Selecting among crystals that contain fluorine by Young's modulus

The runs below search 11 crystals that contain fluorine for one with a Young's modulus of 59.98 GPa, within 2.00 GPa. Candidates are taken in turn, and each is calculated with SevenNet-0 in SevenNet 0.13.0. Values of the volume per atom for all candidates, taken from earlier calculations, appear in the following table.

| candidate | volume per atom (Å³) |
|---|---|
| ThCs2F6 (P-62m) | 20.1 |
| NaCo5O3F5 (Cm) | 12.2 |
| Fe2TeSO8F2 (C2) | 13.5 |
| RbF (rock salt) | 23.5 |
| Sr2TiN2F2 (I4/mmm) | 15.1 |
| RbZnF3 (cubic perovskite) | 14.7 |
| RbF (zinc blende) | 31.2 |
| RbCaCO3F (P-6m2) | 15.7 |
| Cd3Br3ClF2 (Fmm2) | 30.6 |
| CoPdF4 (Cmmm) | 13.2 |
| Cs2ScInF6 (Fm-3m) | 21.0 |

In earlier results for crystals that contain fluorine, a lower Young's modulus mostly appears together with a larger volume per atom, and the search used this relation to decide which candidates to calculate.

A first calculation, for Fe2TeSO8F2, returns 71.65 GPa. Since the value lies above the target, the search moves to a larger volume per atom and takes Sr2TiN2F2 (15.1 Å³), which yields 105.68 GPa. The result for Sr2TiN2F2 moved away from the target, against the rule of thumb, which shows that the volume per atom is not all that matters. The search continues from here. To bring the value down, the search turns to RbF (rock salt), which has a larger volume per atom of 23.5 Å³. Its result is 32.42 GPa. A linear estimate from the last two results suggests a volume per atom of about 20.3 Å³. Among the crystals not yet calculated, ThCs2F6 is the closest, at 20.1 Å³, and its result is 41.56 GPa. To bring the value up, the search turns to RbCaCO3F, which has a smaller volume per atom of 15.7 Å³. Its result is 59.66 GPa. With this the search ended, since this crystal meets the target of 59.98 GPa, after five runs in total.